Screening single layers for a target ionisation energy

This search covers 13 single layers. The target ionisation energy is 5.46 eV, with a tolerance of 0.09 eV. One candidate at a time is calculated with PBE+D2, using Quantum ESPRESSO. Before these calculations, the structures were relaxed with another method. That method was PBE+D3(BJ).

The table below gives the band gap for each candidate. These values come from earlier calculations.

| candidate | band gap (eV) |
|---|---|
| As2S3 | 2.15 |
| ZrNCl | 1.92 |
| MoS2 | 1.78 |
| SnS2 | 1.57 |
| GaGeTe | 0.94 |
| Nb2O5 | 2.97 |
| MgBr2 | 4.85 |
| Sc2Te3 | 0.39 |
| ZrBrN | 1.85 |
| NbIBrO | 0.80 |
| MoSe2 | 1.56 |
| Sb2Se3 | 0.81 |
| InTe | 1.60 |

Earlier results for single layers help here. In them, band gap and ionisation energy mostly increase together. The choice of candidate follows from this.

ZrNCl is the first candidate. It gives an ionisation energy of 6.68 eV.

The result is too high. The search moves to a smaller band gap. The next candidate is Sb2Se3, at 0.81 eV. It yields 5.17 eV.

By a straight line through the last two results, the target lies near a band gap of 1.02 eV. We take GaGeTe, whose band gap of 0.94 eV is closest among those left. It gives 5.01 eV.

GaGeTe did not bring the value closer to the target. The rule of thumb fails in this case. So the band gap does not settle everything. We go on with the search. Since the result is too low, the next candidate has a larger band gap. It is MoSe2, whose band gap is 1.56 eV. The calculation gives 5.30 eV.

Drawing a straight line through the two latest results gives a band gap of about 1.90 eV. The nearest candidate left is ZrBrN, with a band gap of 1.85 eV. Its result is 6.41 eV.

A linear estimate from the last two results points to a band gap of about 1.60 eV. The closest remaining candidate is InTe, with 1.60 eV. Its result is 5.47 eV.

The result lies within the tolerance. So this is the crystal sought.